Using PBEsol in the unnamed code, we calculate the maximum zone-centre phonon frequency without LO shift of 15 crystals that contain lutetium, one at a time, until we find one at 174.16 cm⁻¹ within 40.00 cm⁻¹. Earlier calculations give us a starting point: the mean nearest-neighbour distance of each candidate, shown in the table below.

| candidate | structure | mean nearest-neighbour distance (Å) |
|---|---|---|
| LuC2 | I4/mmm | 1.652 |
| LuMn2 | cubic Laves | 2.619 |
| LuScO3 | R-3c | 2.006 |
| LuTaO4 | Pmn2_1 | 1.929 |
| LuH2 | fluorite | 2.147 |
| Lu2Pb2O7 | C2/m | 2.082 |
| RbLuAsI | R3m | 3.017 |
| LuTaN2 | P6_3/mmc | 2.234 |
| Lu3Si5N9O | Pbcm | 1.806 |
| LuYO3 | R3c | 2.183 |
| Lu2Si2O7 | P2_1/m | 1.720 |
| LuNbO4 | P-4m2 | 2.062 |
| LuScAl2O6 | I-42m | 1.927 |
| LuZrHf2 | Pmm2 | 3.133 |
| LuScV2O8 | I-4m2 | 1.784 |

When choosing among crystals that contain lutetium, it helps that a larger mean nearest-neighbour distance has mostly gone with a lower maximum zone-centre phonon frequency without LO shift in earlier results for such crystals. We let this guide the search.

We begin with LuMn2, which gives 291.51 cm⁻¹. The result is above the target. We therefore move to a larger mean nearest-neighbour distance and try RbLuAsI (3.017 Å), which gives 170.95 cm⁻¹. This crystal matches the target of 174.16 cm⁻¹, so the search ends after two runs.